# Target band gap among crystals that contain tin

Among 8 crystals that contain tin, we look for one with a band gap of 0.9 eV within 0.1 eV. The band gap is calculated for one candidate at a time with HSE06 in VASP 6.6.1. The structures were not relaxed with the method used here but with PBE+D3(BJ).

The table gives the known mean atomic mass for every candidate.

```
candidate   structure  mean atomic mass (u)
SnCl4            C2/c                  52.1
Sn2SeS3          P3m1                  68.8
PtSn2S6         P-3m1                  69.4
HfSnS4           P3m1                  70.9
PtSnSe2S2          Pm                  89.3
HfSnF8             P2                  44.9
Zn3CdSn2O6       Pmm2                  53.5
GeSn3O8          P2/m                  46.4
```

For crystals that contain tin, earlier results link the mean atomic mass to the band gap. Those with a higher mean atomic mass mostly have a smaller band gap. The search makes use of this trend. The first calculation, for HfSnS4, gives 1.9 eV. Since the value is too high, PtSnSe2S2 is taken next for its higher mean atomic mass of 89.3 u. The result is 0.8 eV. This value is within the tolerance. The search ends with this crystal, after two runs.